### Search among crystals of space group Cm for a target effective hole mass

The aim was to find, among 12 crystals of space group Cm, one whose effective hole mass is 0.327 mₑ to within 0.030 mₑ. I used rev-vdW-DF2 in CP2K 2026.2 and calculated one candidate at a time. Before the calculations, the crystal structures had been relaxed with PBE+D3(BJ). The table below lists the minimum direct gap of each candidate, taken from earlier calculations.

```
candidate,minimum direct gap (eV)
In3Se2S,0.326
ZrHf2Se4S2,0.624
W2MoSeS5,1.454
Hf5Se4S6,0.713
W4Te3Se5,0.999
Hf4Se7S,0.403
W2MoSe3S3,1.400
Mo5Te3Se7,1.226
WMoTe4,0.948
Hf3Se5S,0.756
W2MoSe2S4,1.444
W3MoSe2S6,1.377
```

For crystals of space group Cm, earlier results indicate that a larger minimum direct gap mostly goes with a larger effective hole mass, and I chose the candidates with this in mind.

A first run for W2MoSe2S4 gives 0.682 mₑ. Since the result is too high, the next candidate has a smaller minimum direct gap. I chose W4Te3Se5 (0.999 eV), which gives 0.930 mₑ. Here the result for W4Te3Se5 went against the rule of thumb, away from the target. Since the minimum direct gap does not settle it, the search continues. Since the result is too high, the next candidate has a smaller minimum direct gap. I chose In3Se2S (0.326 eV), which gives 0.117 mₑ. The linear estimate from the last two results is a minimum direct gap of about 0.500 eV. Among the remaining crystals, Hf4Se7S with 0.403 eV is nearest, and its result is 0.290 mₑ. The result lies below the target, so the next candidate was ZrHf2Se4S2, with a larger minimum direct gap of 0.624 eV. Its result is 0.329 mₑ. This crystal meets the target of 0.327 mₑ, and I ended the search here.